We look for a crystal with a density of states near the Fermi level of 0.52 states/eV per atom, within 0.01 states/eV per atom. There are 8 elemental crystals to choose from. Each candidate is calculated on its own, with revPBE+D3(BJ) in Quantum ESPRESSO.

Earlier calculations provide one more number per candidate, the mean nearest-neighbour distance. See the table.

| candidate | mean nearest-neighbour distance (Å) |
|---|---|
| S (Pm-3m) | 2.521 |
| Te (Pm-3m) | 3.123 |
| Al (hcp) | 2.790 |
| Ge (I4_1/amd) | 2.640 |
| Si (I4_1/amd) | 2.441 |
| Sn (I4_1/amd) | 3.014 |
| Se (Pbam) | 2.603 |
| Se (Pm-3m) | 2.771 |

Which candidate comes next? For elemental crystals, earlier results help. A larger mean nearest-neighbour distance there mostly means a higher density of states near the Fermi level. We start with Ge. Its density of states near the Fermi level comes out as 0.38 states/eV per atom. The result is too low. Next comes a crystal with a larger mean nearest-neighbour distance. We take Te (3.123 Å) and get 0.52 states/eV per atom. This matches the target of 0.52 states/eV per atom. The search ends here.